**Tuning the minimum direct gap of LaScO3 (P3m1) by pressure**

At which pressure does the minimum direct gap of LaScO3 (P3m1) reach 3.787 eV, within 0.006 eV? This was determined by WC calculations in FLEUR MaX-R8.1. The crystal structures used here had previously been relaxed with r2SCAN. Only the following settings can be computed: 0, 1.5, 3 and 4.5 GPa.

The first run, at 0 GPa, gives 3.695 eV. The value from the first run, taken at an end of the range, was too low. Since the search cannot go further in that direction, it proceeds to 3 GPa, where the value is 3.784 eV. As this lies within the tolerance around the target value, 3.787 eV, the search stops here after two runs.